### Selecting from crystals that contain indium by band gap

Target: a band gap of 0.24 eV, within 0.04 eV, among 13 crystals that contain indium. Candidates are run one by one with TPSS in VASP. The structures used here were relaxed with r2SCAN in advance.

The table gives the known mean atomic mass for every candidate.

| candidate | mean atomic mass (u) |
|---|---|
| Al2InSb3 (Imm2) | 89 |
| In4Ni3Sn (P4mm) | 94 |
| ScAlIn2N4 (I-4m2) | 45 |
| In4As3P (R3m) | 89 |
| In2CuSn3 (P6_3/mmc) | 108 |
| ScIn5N6 (P3m1) | 59 |
| Al3In3WO12 (R3) | 42 |
| In4GeSb2Se (I-42m) | 107 |
| InAs (wurtzite) | 95 |
| Al2InP2N (Pm) | 41 |
| Sc2GaInN4 (Cmmm) | 41 |
| In6AsP2N3 (P3m1) | 72 |
| Al5InSb5As (Pm) | 78 |

Earlier results for crystals that contain indium show that those with a higher mean atomic mass mostly have a smaller band gap. This guides the choice here. The first candidate is Sc2GaInN4. Its band gap comes out at 0.53 eV. That is too high, so a crystal with a higher mean atomic mass is next: ScAlIn2N4, at 45 u. It gives 0.86 eV. ScAlIn2N4 goes the wrong way despite its mean atomic mass. Other factors count too, and the search continues. Since the result exceeds the target, the next choice is ScIn5N6, whose mean atomic mass of 59 u is higher. It yields 0.24 eV. The match to 0.24 eV identifies this crystal as the one sought. Three runs were made in all.